# Finding the pressure that gives NbMoSeS3 (P3m1) a chosen volume per atom

Goal: find the pressure at which the volume per atom of NbMoSeS3 (P3m1) equals 18.733 Å³ to within 0.080 Å³. Method: optB88-vdW calculations in CP2K 2026.2. For this question, the set of allowed settings is fixed: 0, 1.5, 3 and 6 GPa.

Starting at 0 GPa, the calculation gives 19.678 Å³. At this point the result is too high. It is known that pressure lowers the volume per atom. Applying this, the next setting is 3 GPa, and the run gives 18.685 Å³. This result is within the tolerance, and the search ends after two runs. Exactly 18.733 Å³ would lie at about 2.85 GPa, by interpolation between the runs.